The task is to identify, among 14 crystals of three elements, one with an effective electron mass of 0.43 mₑ within 0.03 mₑ. Calculations with PBE in ABINIT 10.8.3 are carried out for one candidate at a time.

Earlier calculations give the following values of the minimum direct gap for the candidates.

```
candidate         minimum direct gap (eV)
MgPbO3 (R3c)                        0.939
Al2GaN3 (P6_3mc)                    3.048
YTaO4 (P2_1/c)                      3.909
ZnCO3 (R-3c)                        4.618
ZnCd3Se4 (Cm)                       0.598
Al4AsP3 (P-43m)                     1.315
MgHfO3 (P4mm)                       2.420
B2PN (R3m)                          1.369
Al3GaO6 (R3)                        4.602
CdZnS2 (P-4m2)                      1.351
Na3Li3P2 (P3m1)                     1.081
LiGaS2 (R3m)                        1.626
MgZnF4 (P-42_1m)                    5.013
TlClO4 (F-43m)                      4.545
```

The choice among the candidates draws on earlier results for crystals of three elements, in which those with a larger minimum direct gap mostly also have a larger effective electron mass.

The first candidate is CdZnS2, whose effective electron mass comes out as 0.14 mₑ. As the value is too low, the search moved to a larger minimum direct gap, taking MgHfO3 (2.420 eV). The outcome was 0.41 mₑ. The result matches the target of 0.43 mₑ, so this is the crystal that was looked for.